Choice of strain along [010] under uniaxial stress to reach a specified mean nearest-neighbour distance for WMoN2 (Pmm2)

For WMoN2 (Pmm2), the strain along [010] under uniaxial stress is sought at which the mean nearest-neighbour distance equals 2.1670 Å within 0.0006 Å. The search uses r2SCAN as implemented in VASP. The set of permitted settings is limited to -0.75, 0, +0.75 and +1.5 %, and any run must use one of these.

Starting at 0 % yields 2.1705 Å. It is known that stretching a crystal usually moves its atoms apart. With the present value too high, the search therefore moves to -0.75 %, which returns 2.1670 Å. The target is reached to within tolerance, and the search ends.